The question now is at which biaxial strain in the (0001) plane the mean nearest-neighbour distance of InBP2 (R3m) reaches 2.132 Å, to within 0.001 Å. I answer it with PBEsol calculations in the unnamed plane-wave code. Runs are possible at -1.2, 0, +1.2 and +2.4 %, and at no other settings.

The first run, at −1.2 %, gives 2.112 Å. Since the value is too low and stretching a crystal usually moves its atoms apart, I shift to 0 %. The result there is 2.118 Å. A linear estimate based on the last two runs points to about +2.8 %. At +2.4 %, the nearest available setting, the result is 2.133 Å. That is within the tolerance, so I stop here.